Our goal was a Drude plasma energy of 4.05 eV, within 0.01 eV, for Lu (hcp). The question was which strain along [0001] under uniaxial stress gave this, and we found out by calculation with r2SCAN in the unnamed plane-wave code. We restricted ourselves to -2, -1, 0, +1 and +2 %, because no calculations could be carried out at any other setting.

At -2 %, the first calculation gave 4.26 eV. We had started at one end of the range, and the result there was already too high. Because no setting lay further out on that side, the search could only continue in the other direction. The next run used -1 % and returned 4.18 eV. We drew a straight line through the last two results. It crossed the target at about +0.6 %, so we ran the nearest available setting, +1 %, and got 4.05 eV. That result fell within the tolerance of the target, and we ended the search after three runs.

Here are all of the runs from this walkthrough, listed in the order they were made.

```
strain (%)  Drude plasma energy (eV)
-2                              4.26
-1                              4.18
1                               4.05
```